# Candidate search by shear modulus across crystals of space group C2/m

Question: which of 12 crystals of space group C2/m has a shear modulus of 28.00 GPa, within 6.00 GPa? The shear modulus is calculated for one candidate at a time with PET-MAD-S 1.6 in UPET 0.3.1.

The table below lists the mean nearest-neighbour distance of each candidate, taken from earlier calculations.

```
candidate,mean nearest-neighbour distance (Å)
Sc2Al3InN6,2.1465
Na6LiAuS4,2.5435
TiTaAl6,2.7042
HfW2SnTe8,2.7900
Cu3AuSn4,2.5998
Ti3CN2,2.1140
Ge4Te3Se,2.9090
La5AsN4,2.5949
Sc4GaN5,2.1987
AlGaW2B2,2.1622
PdPt4,2.7577
Hf2TiWO8,1.9952
```

Among crystals of space group C2/m, a larger mean nearest-neighbour distance has mostly gone with a lower shear modulus in earlier results, and the search uses this as a guide.

Starting with AlGaW2B2 gives a shear modulus of 153.73 GPa. That is too high, so a crystal with a larger mean nearest-neighbour distance is next: HfW2SnTe8, with a mean nearest-neighbour distance of 2.7900 Å. It gives 15.65 GPa. On a linear estimate, the target corresponds to a mean nearest-neighbour distance of about 2.7338 Å. Running PdPt4, the closest remaining candidate at 2.7577 Å, gives 33.94 GPa. Target of 28.00 GPa met. This crystal is the one the search was after.